Below, the share of Ti replaced by Hf is varied for Ti3NiSi4 (Pm) until its volume per atom lies within 0.100 Å³ of 16.252 Å³. The calculations were done in UPET with PET-OMat-S. Calculations are available only at the following settings: 0, 33.3, 66.7 and 100 %.

Starting at 33.3 %, we obtain 15.377 Å³.
The result is below the target. A single run does not tell us the direction, so a second one follows at 0 %, giving 14.222 Å³.
Drawing a straight line through the last two results, we expect the target at about 59 %. The run at 66.7 %, the nearest setting we can use, gives 15.746 Å³.
A linear estimate from the last two runs puts the target near 89 %. We use the closest available setting, 100 %, and get 16.268 Å³.
This is within the tolerance, so the search stops here.